The task: find one of 8 films with (11-20) faces whose maximum atomic spin moment is 2.48 μB, within 0.05 μB. We calculate candidates one by one with PW91 in SIESTA 5.4.2. The crystal structures come from an earlier relaxation with PBEsol. Earlier calculations give the density of states near the Fermi level of each candidate. The table lists them.

```
candidate,crystal structure,film,DOS within 0.2 eV of the Fermi level (states/eV per atom)
FeCo3Ni3Pd2(11-20),–,"8 Å, Fe at the surface",1.14
CoNiPd(11-20),–,"8 Å, Pd at the surface",1.16
MnPdTe2(11-20),P-3m1,4.1 Å,0.66
InCo3Ni3Pd2(11-20),–,"8 Å, In at the surface",1.22
Fe2Ni2AsP(11-20),R-3m,7.4 Å,0.57
FeMo2(11-20),CdI2 type,4.3 Å,1.21
Fe2TeSe(11-20),P-6m2,5.8 Å,1.01
Co3Ni3Pd2Pt(11-20),–,"8 Å, Pt at the surface",1.22
```

Among films with (11-20) faces, a higher density of states near the Fermi level mostly goes with a smaller maximum atomic spin moment, as earlier results show. This guides our next pick.

MnPdTe2(11-20) goes first. It gives 3.77 μB.

We need a lower value, so we move to a higher density of states near the Fermi level. FeCo3Ni3Pd2(11-20) has 1.14 states/eV per atom and gives 3.31 μB.

Too high. InCo3Ni3Pd2(11-20) has a higher density of states near the Fermi level, 1.22 states/eV per atom. Its result is 1.90 μB.

The linear estimate gives a density of states near the Fermi level of about 1.19 states/eV per atom. Of the crystals left, FeMo2(11-20) lies nearest, at 1.21 states/eV per atom. We get 2.47 μB.

This is within the tolerance of the target, and the search stops after four runs.